Which of 12 crystals of space group R3m has an elastic constant C11 of 108 GPa, within 10 GPa? The elastic constant C11 is calculated with PET-MAD-S 1.6 in UPET 0.3.1, one candidate at a time.

The candidates and their mean nearest-neighbour distances, known from earlier runs:

| candidate | mean nearest-neighbour distance (Å) |
|---|---|
| ZrTi2Ta2N5 | 2.16 |
| NaBiSeS | 2.90 |
| Si5Ge2C3 | 1.99 |
| HfMoSiN | 2.27 |
| WMoC | 2.14 |
| BaHfNCl | 2.52 |
| AlGa2InSb4 | 2.68 |
| PdPtTe2 | 2.61 |
| Cd5Te2Se2S | 2.67 |
| Al3GaInP5 | 2.38 |
| Al3Ga2As3P2 | 2.41 |
| Zn4CdSe2S3 | 2.39 |

Guide for the search: among crystals of space group R3m, the mean nearest-neighbour distance and the elastic constant C11 have mostly moved in opposite directions in earlier results, a larger mean nearest-neighbour distance going with a lower elastic constant C11.

Run 1: NaBiSeS, with an elastic constant C11 of 80 GPa. Since the last result is too low, tried AlGa2InSb4 (a smaller mean nearest-neighbour distance, 2.68 Å) and got 84 GPa. That is below the target. Moved to a smaller mean nearest-neighbour distance with PdPtTe2, at 2.61 Å. Result: 108 GPa. Target reached: PdPtTe2 gives 108 GPa. Done in three runs.